# Finding the strain along [001] under uniaxial stress at which GaIn3Te4 (I422) reaches a wanted mean nearest-neighbour distance

For GaIn3Te4 (I422), we ask which strain along [001] under uniaxial stress gives a mean nearest-neighbour distance of 2.981 Å, with a tolerance of 0.001 Å, and answer it with PBEsol runs in VASP. Runs can be performed at -2.4, -1.6, -0.8 and 0 %, but not at any intermediate setting.

At 0 %, the first result is 2.986 Å. The result so far is too high. Since stretching a crystal usually moves its atoms apart, we move to -0.8 %, which gives 2.984 Å. The trend is right but the step was too short, so we run at -1.6 % and get 2.981 Å. The result falls within the tolerance, and no further runs are needed.